I wanted to know at which share of P replaced by N the mean nearest-neighbour distance of InP (zinc blende) would come to 2.2011 Å, within 0.0200 Å. This was worked out with MACE-MPA-0 calculations in MACE 0.3.16. The only settings at which runs could be carried out were 0, 25, 50, 75 and 100 %.

At 50 %, the first calculation gave 2.3081 Å. The value was above the target. Since one run could not show the direction, a second run was made at 100 %, which gave 2.1918 Å.

This was within the tolerance of the target, so the search ended. From an interpolation between the runs, exactly 2.2011 Å would be reached at about 96.0 %.